We search 9 crystals that contain aluminium for one with a band gap of 0.84 eV, within 0.08 eV, and calculate each candidate in turn with PBE in VASP 6.6.1. The crystal structures used here are relaxed beforehand with LDA.

We start from the mean atomic mass, already known for all candidates:

```
candidate             mean atomic mass (u)
ScAlInN3 (C2/m)                      38.13
La2AlRuO6 (Fm-3m)                    50.19
Sc3AlInN5 (R3m)                      34.67
AlBAs2 (R3m)                         46.91
Al2CuIr (Cmmm)                       77.43
AlGa2InSb4 (Pm)                      96.04
NaAlSeS (R3m)                        40.25
Al2CO (P-6m2)                        20.49
Al8Co3Ni4Rh (P4/mmm)                 45.65
```

We choose candidates using a trend from earlier results for crystals that contain aluminium: where the mean atomic mass is higher, the band gap is mostly smaller.

1. First comes Al2CuIr, with a result of 0.00 eV.
2. The result is too low. Next comes La2AlRuO6, whose mean atomic mass is lower at 50.19 u, and it yields 0.00 eV.
3. We need a higher result, so we take Sc3AlInN5, with a lower mean atomic mass of 34.67 u. The calculation gives 0.88 eV.

So this crystal is the one we look for, found after three runs.